# C (diamond): volume per atom as controlled by strain along [001] under uniaxial stress

Using PBE in CP2K 2026.2, the strain along [001] under uniaxial stress was adjusted from run to run to bring the volume per atom of C (diamond) to 5.76 Å³, within 0.01 Å³. The available settings are limited to 0, +1.5, +3 and +4.5 %.

A first calculation at 0 % returns 5.69 Å³.
It is known that stretching a crystal usually gives it more volume. As the value at this point was too low, +1.5 % was chosen next and returned 5.76 Å³.
The value is accepted, being within the tolerance, and the search ends.